Rb2S (antifluorite): choice of pressure for a target minimum direct gap

At what pressure does the minimum direct gap of Rb2S (antifluorite) reach 2.724 eV, within 0.030 eV? Calculations with PBE+D3(BJ) in Quantum ESPRESSO answer this. The settings that can be computed are 0, 1, 2 and 3 GPa.

The first run, at 0 GPa, gives 2.470 eV. An extreme setting was tried first. The value it gave was too low. Only one direction is left open. With 1 GPa, the value is 2.651 eV.

The last step went the right way but not far enough. The next run is at 2 GPa, further on. It gives 2.809 eV. The search ends without a match. The target of 2.724 eV falls between the results for the neighbouring settings 1 GPa and 2 GPa. Neither result is within the tolerance. The best is 1 GPa, with 2.651 eV. A straight line between them would reach the target at about 1.5 GPa.